We want to find the uniaxial strain along z at which CdS (zinc blende) has a volume per atom of 26.02 Å³, within 0.04 Å³. The runs are done with r2SCAN, using the unnamed code. It is worth stating the constraint explicitly: the only settings available for runs are 0, +0.5, +1, +1.5, +2, +2.5 and +3 %.

A first run at 0 % yields 25.38 Å³. The value so far is too low. Since stretching a crystal usually gives it more volume, the next setting should lie on the side this indicates, and so we take +1 %, which gives 25.64 Å³. If we draw a straight line through the last two points, it meets the target near +2.46 %. We take +2.5 %, the closest setting we have, and obtain 26.02 Å³. That lies within the tolerance of the target, so the search ends here.